Search over strain along [100] under uniaxial stress for a target minimum direct gap in CuBiS2 (Pnma)

Calculations with PBE in Quantum ESPRESSO 7.5 were used to determine at which strain along [100] under uniaxial stress the minimum direct gap of CuBiS2 (Pnma) comes to 0.57 eV, within 0.01 eV. Runs are available at -3, -1.5, 0, +1.5 and +3 % and at no other settings, which means the setting in question can only be one of these.

The search begins at 0 %, where the result is 0.63 eV. This is too high, and since one run alone does not show which way to go, a second run is made at +3 %, giving 0.52 eV. A straight line through the last two runs reaches the target at about +1.6 %, so the nearest available setting, +1.5 %, is taken next and gives 0.58 eV. The result is within the tolerance of the target, which concludes the search.